The task: find the thickness of a film with (001) faces that gives TiN (rock salt) a work function of 2.994 eV, within 0.010 eV. We calculate with PBEsol in Quantum ESPRESSO. The runs exist for 4.2, 8.4, 12.6 and 16.8 Å, and for no other settings.

The search starts at 4.2 Å, with a result of 2.639 eV. With the first run placed at the extreme end of the range and its result too low, the search could only move in one direction. 8.4 Å was therefore tried next, giving 2.820 eV.

The last step goes the right way but not far enough. We move on to 12.6 Å. It gives 2.959 eV. The change helps, but too little. The next run goes further, to 16.8 Å, and yields 2.989 eV. The result is within the tolerance, so no further run is needed.